We're searching for the biaxial strain in the (010) plane that gives WSiGeO6 (P2) a density of 4.138 g/cm³, plus or minus 0.005 g/cm³, by running rev-vdW-DF2 in VASP at several settings. Runs exist for -1.6, -0.8, 0, +0.8 and +1.6 %. Those are the only settings we can pick from.

Starting at 0 %, the result is 4.160 g/cm³. The current value is too high. It is known that stretching a crystal usually lowers its density. Following that, the next setting is +0.8 %, with a result of 4.136 g/cm³. That is within the tolerance, so the search ends here, after two runs. Interpolating between the runs, we'd hit exactly 4.138 g/cm³ at about +0.733 %.